The goal is the biaxial strain in the (0001) plane at which Zn2SiSnO6 (R3) has an in-plane stress of 9.884 GPa, to within 1.000 GPa. Each run uses r2SCAN in the unnamed code. Runs are possible only at -2.4, -1.2, +1.2 and +2.4 %.

We start at -1.2 % and get -5.736 GPa.

The result is too low, and more stretching needs more tensile stress. So +2.4 % is the next setting. It yields 10.403 GPa.

This is within the tolerance. The search ends.